### Which biaxial strain in the (0001) plane gives WSe2 (P6_3/mmc) the wanted density

Question: for which biaxial strain in the (0001) plane is the density of WSe2 (P6_3/mmc) equal to 9.815 g/cm³, within 0.030 g/cm³? I settle it with calculations at the PBE+D3(BJ) level in VASP. The settings available to me are -2, -1, 0, +1 and +2 %, and nothing in between.

I start at 0 %, which gives 9.522 g/cm³. -1 % is the next setting I try, because the value is too low and stretching a crystal usually lowers its density. It yields 9.677 g/cm³.

A linear estimate from the last two runs puts the target at about -1.9 %. I use the nearest setting, -2 %, and obtain 9.835 g/cm³. This satisfies the tolerance, so no further run is needed.